Using PBE in the unnamed code, we look for the biaxial strain in the (010) plane that gives SiSn3O8 (Pmmm) a density of 6.088 g/cm³, within 0.020 g/cm³. Calculations are available only at the following settings: -2, -1, 0, +1 and +2 %.

At 0 %, the starting point, the result is 6.183 g/cm³.

The value so far is too high. Since stretching a crystal usually lowers its density, the next setting lies on the side that corrects this, and it is +2 %. It gives 5.991 g/cm³.

By a linear estimate from the two latest runs the target lies at about +1.0 %, so the next run is made at +1 %, the nearest setting available. It gives 6.086 g/cm³.

With this result inside the tolerance, the search is complete. It took three runs.